For Ga3InTe4 (P3m1), the volume per atom depends on the biaxial strain in the (0001) plane. We look for the setting that gives 31.53 Å³, within 0.09 Å³, using PBE+D3(BJ) in GPAW. The available settings are limited to -2, -1, 0, +1 and +2 %. Other settings cannot be computed.

We start at 0 %. The result is 31.13 Å³. Here the result is too low. Since stretching a crystal usually gives it more volume, we can tell where to look rather than guess. The next run uses +1 %, and it yields 31.57 Å³. The result lies within the tolerance, so no further runs are needed. Between the runs, an interpolation places exactly 31.53 Å³ at about +0.91 %.